### Searching crystals that contain gallium for a chosen minimum optical phonon frequency

We have 14 crystals that contain gallium and want one with a minimum optical phonon frequency of 68 cm⁻¹, give or take 3 cm⁻¹. Each candidate gets its own PET-OMAD-S calculation in UPET 0.3.1.

Each candidate's volume per atom comes from earlier calculations and appears in the table below.

```
candidate           volume per atom (Å³)
GaIn2AsP2 (Imm2)                    24.4
Ga2InP3 (Imm2)                      21.8
Ga2O3 (C2/m)                        10.6
GaBSbP (R3m)                        18.9
Ga2In2Sb3P (R3m)                    29.1
Ga2In4Sb3P3 (P3m1)                  27.8
Ga2CuIr (Heusler)                   13.6
CaGaSiH (P3m1)                      16.4
AlGa3Sb2As2 (Cmm2)                  25.6
CsGaCuAs2 (P-4m2)                   26.8
LiGaS2 (I-42d)                      19.7
Ga2InCuO4 (P-6m2)                   11.8
AlGa4As2P3 (Cm)                     21.2
GaInBN3 (P3m1)                      10.8
```

Earlier data on crystals that contain gallium suggest that the volume per atom and the minimum optical phonon frequency move apart: a larger volume per atom mostly comes with a lower minimum optical phonon frequency. The choice of candidates follows this.

1. We begin with Ga2O3, which gives 104 cm⁻¹.
2. Too high. We turn to CaGaSiH, whose volume per atom is larger at 16.4 Å³, and obtain 158 cm⁻¹.
3. The result for CaGaSiH moves away from the target, against the rule of thumb, so the volume per atom is not all that counts. The search continues. Since the value lies above the target, we choose Ga2In2Sb3P for its larger volume per atom, 29.1 Å³. Its result is 28 cm⁻¹.
4. The last two results, joined by a straight line, suggest a volume per atom of about 25.2 Å³. Among those left, AlGa3Sb2As2 (25.6 Å³) fits best. Its result is 61 cm⁻¹.
5. Drawing a straight line through the latest two points, we expect the target at a volume per atom of about 24.9 Å³. GaIn2AsP2, with 24.4 Å³, is the nearest choice and returns 57 cm⁻¹.
6. GaIn2AsP2 goes the wrong way, which shows that the volume per atom alone does not decide the outcome. We carry on. Since the value lies below the target, we choose Ga2InP3 for its smaller volume per atom, 21.8 Å³. Its result is 71 cm⁻¹.

This crystal fits the target, and the search finishes after six runs.